This section shows how the pressure needed for a mean nearest-neighbour distance of 2.2363 Å in TaNbC2 (P4/mmm) can be found by calculation. We accept a deviation of 0.0010 Å and use r2SCAN in VASP. The calculations can be carried out only at the following settings: 0, 2.5, 5 and 10 GPa.

Our starting point is 5 GPa, which gives 2.2257 Å.

The current value is too low. From physics we expect the following: pressure usually brings the atoms closer together. Following this, we continue with 0 GPa and obtain 2.2368 Å.

This lies within the tolerance, and we stop the search at this point.